The question here is at which biaxial strain in the (0001) plane the mean nearest-neighbour distance of CdHgSeS (P3m1) reaches 2.5391 Å, within 0.0010 Å. We answer it with PET-OMAD-S calculations in UPET 0.3.1. Keep in mind that runs are possible only at -3, -2, -1 and 0 %, and at no other setting.

At 0 %, our first calculation comes out at 2.5587 Å. The value so far is too high. We know that stretching a crystal usually moves its atoms apart, so the next setting should be on the side this points to. That is −2 %, and it gives 2.5424 Å. We moved in the right direction but fell short. The next run is further on, at −3 %, and gives 2.5351 Å. So the search ends without a setting that works. The results for −3 % and −2 % sit on either side of 2.5391 Å, and each is outside the tolerance. Of the two, −2 % comes closest, with 2.5424 Å. Drawing a straight line between them, we would reach the target at roughly −2.5 %.